How a crystal with a target effective electron mass is picked out from single layers

The question is which of 12 single layers has an effective electron mass of 0.489 mₑ, within 0.030 mₑ. It is answered by calculating the effective electron mass of the candidates one by one, with rev-vdW-DF2 in Quantum ESPRESSO. Before the search is started, the known values of minimum direct gap for the candidates are listed, taken from earlier calculations.

```
candidate,minimum direct gap (eV)
Ge2PBr,1.2
AlTlBr4,3.1
PbBr2,3.1
PtSn2S6,1.8
SnH4N2F2,3.5
TlGeF3,4.4
V2Sn3O8,2.2
Bi2Se3,1.3
TlF,3.6
WMoO6,2.1
WMo3O12,2.1
Sb4Se3S3,1.1
```

For single layers, the minimum direct gap and the effective electron mass have mostly risen together in earlier results: a larger minimum direct gap went with a larger effective electron mass. The next candidate is chosen on this basis.

The calculation is first made for Sb4Se3S3, giving 0.189 mₑ.

This result is too low, so a crystal with a larger minimum direct gap is chosen next: WMoO6, whose minimum direct gap is 2.1 eV. It gives 0.498 mₑ.

The target, 0.489 mₑ, is met within the tolerance, so the search ends with this crystal after two runs.